# Search over strain along [001] under uniaxial stress for a set volume per atom in GaBi (zinc blende)

Target: a volume per atom of 33.84 Å³ for GaBi (zinc blende), within 0.01 Å³. The setting varied is strain along [001] under uniaxial stress, and each run uses PET-OMat-S in UPET. The choice of setting is confined to -1.6, -0.8, 0, +0.8 and +1.6 %.

First run: 33.88 Å³ at 0 %. Because stretching a crystal usually gives it more volume, a value that is too high points towards -0.8 %. That setting yields 33.82 Å³. The search ends without a match. The target of 33.84 Å³ falls between the results for neighbouring settings -0.8 % and 0 %, yet both miss the tolerance. -0.8 % comes closest, with 33.82 Å³, and linear interpolation puts the target near -0.53 %.